At which biaxial strain in the (10-10) plane does the band gap of AlGaO3 (R-3) come to 3.434 eV, within 0.050 eV? We answer this with PBE calculations in Quantum ESPRESSO 7.5. We can only run the calculation at -2.4, -1.2, 0, +1.2 and +2.4 %.

Our first run is at +1.2 % and gives 3.566 eV. That is too high, and one run does not tell us which way to go, so we try a second run at -1.2 %. It gives 3.911 eV. A linear estimate based on the last two runs gives about +2.1 %. The closest available choice is +2.4 %, which yields 3.332 eV. No available setting meets the target. The neighbouring settings +1.2 % and +2.4 % bracket 3.434 eV, yet both miss the tolerance. Of the two, +2.4 % comes closest at 3.332 eV, and linear interpolation puts the target at about +1.9 %.